The question is which biaxial strain in the (100) plane brings the volume per atom of KAg2PS4 (I-42m) to 23.10 Å³, within 0.03 Å³. Runs with PET-MAD-S 1.6 in UPET are used to find it. The calculations are available only at the following settings: 0, +1, +2 and +3 %.

The first run, at 0 %, gives 22.65 Å³. The last result was too low. The correction follows from the fact that stretching a crystal usually gives it more volume. The next run was made at +1 %. This gave 22.87 Å³. A linear estimate puts the target at roughly +2.0 %. The nearest setting, +2 %, gives 23.10 Å³. The result meets the target of 23.10 Å³ within the tolerance. No further run is needed, and the search ends after three runs.